Which of these 12 crystals of space group P6/mmm reaches a density of 2.58 g/cm³? A miss of up to 0.10 g/cm³ is allowed. We compute the density of one candidate after another, using PBE in VASP. The known values of mean atomic mass for the candidates are as follows.

| candidate | mean atomic mass (u) |
|---|---|
| Ru2Pb | 136 |
| GaSe5 | 77 |
| ZnAlC2N2 | 24 |
| InO | 65 |
| B6I | 27 |
| AuPbCl3 | 102 |
| SnF3 | 44 |
| Ti3Pd2Si | 64 |
| InB5 | 28 |
| AlGa3N2 | 44 |
| GaInO | 67 |
| ScAs4 | 69 |

In crystals of space group P6/mmm, mean atomic mass and density mostly move together. Those with a higher mean atomic mass tend to have a higher density. We choose with this in mind. First up is ScAs4, with a result of 4.14 g/cm³. That is too high. So we pick a crystal with a lower mean atomic mass: SnF3, whose mean atomic mass is 44 u. It gives 4.02 g/cm³. A lower mean atomic mass should bring the value down. So we try B6I, at 27 u. The result is 2.56 g/cm³. That is the crystal we wanted. It took three runs.